**SiGe3Sn4 (P3m1): the biaxial strain in the (0001) plane needed for a target density**

Calculations with PET-MAD-S 1.6 in UPET 0.3.1 determine at which biaxial strain in the (0001) plane the density of SiGe3Sn4 (P3m1) reaches 5.049 g/cm³, to within 0.020 g/cm³. Only the settings -1.5, 0, +1.5 and +3 % can be computed.

A first calculation at +3 % returns 5.008 g/cm³. The value so far is too low. Since stretching a crystal usually lowers its density, the next run uses +1.5 %, which gives 5.119 g/cm³. Between +1.5 % and +3 % the result crosses 5.049 g/cm³, yet neither setting falls within tolerance. The nearer of the two is +3 %, giving 5.008 g/cm³. Interpolating linearly between them gives about +2.4 % for the target.